### Matching a required work function within films that contain silicon

This entry searches 13 films that contain silicon for a work function of 3.002 eV within 0.060 eV, calculating one candidate at a time by r2SCAN in the unnamed plane-wave code.

For each candidate, the table gives its mean nearest-neighbour distance from earlier calculations.

| candidate | crystal structure | film | mean nearest-neighbour distance (Å) |
|---|---|---|---|
| BaSi2(11-20) | CdI2 type | 10.2 Å | 2.7362 |
| ThCu2Si2(100) | P4/nmm | 4.1 Å | 2.4522 |
| NiRuSi2(100) | Pmn2_1 | 4.5 Å | 2.2956 |
| CoNiSi2(001) | P2_1 | 13.4 Å | 2.2937 |
| SrSi2(001) | P4_332 | 9.7 Å | 2.6395 |
| NbSi2(11-20) | P6_422 | 8.7 Å | 2.5451 |
| Pt2SiGe(100) | Pmma | 9.9 Å | 2.4443 |
| Ni2SiGe(001) | P2_1 | 9.2 Å | 2.2877 |
| BaSrSi4(110) | C222_1 | 6.7 Å | 2.6322 |
| CoNi2PdSi6Ge2(11-20) | – | 8 Å, Pd at the surface | 2.3432 |
| Ca5Zn4Co6Si10(100) | – | 10 Å, Zn at the surface | 2.4312 |
| Ti5Cu2Si3(010) | – | 9 Å, Cu at the surface | 2.4521 |
| CoPtSi2(010) | – | 12 Å, Pt at the surface | 2.2751 |

For films that contain silicon, earlier results show that a smaller work function mostly comes with a larger mean nearest-neighbour distance. This guides my choice among the candidates.

1. The first candidate is CoPtSi2(010), and its work function comes out as 4.701 eV.
2. Since the result lies above the target, I choose a candidate with a larger mean nearest-neighbour distance. It is BaSi2(11-20) (2.7362 Å), and the result is 2.971 eV.

With this result the crystal matches the target, and I stop.